# Which of the crystals of four elements has the wanted effective hole mass

We search 11 crystals of four elements for an effective hole mass of 0.285 mₑ, within 0.040 mₑ. Candidates are calculated one by one with r2SCAN in VASP 6.6.1.

We already know the band gaps from earlier calculations. They are:

| candidate | structure | band gap (eV) |
|---|---|---|
| K2IBrO6 | R3m | 3.44 |
| Zn2CdSe2S | P1 | 1.69 |
| MgPb2SeS2 | I4/mmm | 1.37 |
| Ga3In3As5P | Pmm2 | 0.44 |
| GaCd2AuS4 | I-42m | 0.77 |
| Al3Ga2InSb6 | P1 | 0.86 |
| Zn6Te3Se2S | P3m1 | 0.88 |
| HfSi2GeO8 | P-1 | 3.50 |
| Al3Ga2In5As10 | Pm | 0.57 |
| Cs2LiSbI6 | Fm-3m | 2.00 |
| Be3Cd3SeS5 | P3m1 | 2.13 |

For crystals of four elements, earlier results show that a larger band gap mostly goes with a larger effective hole mass. This guides the choice.

We start with K2IBrO6, which gives 1.021 mₑ.

That is too high. So we take a crystal with a smaller band gap: Zn2CdSe2S, at 1.69 eV. It gives 0.351 mₑ.

A linear estimate from the last two points gives a band gap of about 1.52 eV. Of those left, MgPb2SeS2 comes nearest, with 1.37 eV. It gives 0.422 mₑ.

The result for MgPb2SeS2 moved away from the target, against the rule of thumb. So band gap is not all that counts. The search goes on. We need to come down, so we choose Al3Ga2InSb6, whose band gap is smaller, at 0.86 eV. This gives 0.156 mₑ.

A straight line through the last two results puts the target at a band gap of about 1.11 eV. The closest remaining candidate is Zn6Te3Se2S, at 0.88 eV. It gives 0.301 mₑ.

So Zn6Te3Se2S is the answer, with 0.301 mₑ. In total, five runs were needed.